The aim is to find which of 14 crystals that contain nitrogen has a shear modulus of 97 GPa, within 5 GPa. The shear modulus is calculated for one candidate at a time, with r2SCAN+D3(BJ) in the unnamed plane-wave code.

For each candidate, the mean nearest-neighbour distance is available from earlier calculations. The table that follows gives these values.

```
candidate	structure	mean nearest-neighbour distance (Å)
Ca6GaN5	P6_3/mcm	2.2186
Sc2CN	P4/mmm	2.2806
PNF2	Cmc2_1	1.5453
ScAlGa4N6	Cm	1.9316
TeH4CN2	P2_1/c	1.1881
Sc4C3N	Pm-3m	2.3073
AlGaInN3	Cc	1.9369
Al2Ga3InN6	C2/m	2.0403
YScAlN3	P3m1	2.2108
YSc2InN4	I4/mmm	2.3019
HgH4C3NF2	P-1	1.4290
YScInN3	P3m1	2.3105
CuH12C4N20F2	P4nc	1.2064
YScGaN3	P3m1	2.2396
```

Among crystals that contain nitrogen, a larger mean nearest-neighbour distance mostly goes with a higher shear modulus, as earlier results show. The search uses this to choose the next candidate. YScAlN3 is calculated first. The result is 127 GPa. The result is above the target. The next candidate, AlGaInN3, has a smaller mean nearest-neighbour distance of 1.9369 Å and gives 97 GPa. The target was 97 GPa, and this result lies within the tolerance. This crystal is therefore the one that was sought.